**Finding the thickness of a film with (101) faces that gives NiMo2 (I4/mcm) the wanted work function**

Let's find which thickness of a film with (101) faces brings the work function of NiMo2 (I4/mcm) to 4.739 eV, within 0.002 eV. The calculations use PBEsol in CP2K 2026.2. We took the structures as relaxed with r2SCAN and then ran the calculations on them. The set of possible runs is limited to 3.7, 5.5, 7.4 and 9.2 Å.

We start at 5.5 Å and get 4.686 eV. The result is too low. To find out which direction helps, we make a second run at 9.2 Å, which comes out at 4.744 eV. We've bracketed the target between 5.5 Å and 9.2 Å. So we go to 7.4 Å, between the two, and get 4.739 eV. That is within the tolerance, so the search ends here, after three runs.

The table below gathers the runs we just walked through, listed in the order they were done.

| thickness (Å) | work function (eV) |
|---|---|
| 5.5 | 4.686 |
| 9.2 | 4.744 |
| 7.4 | 4.739 |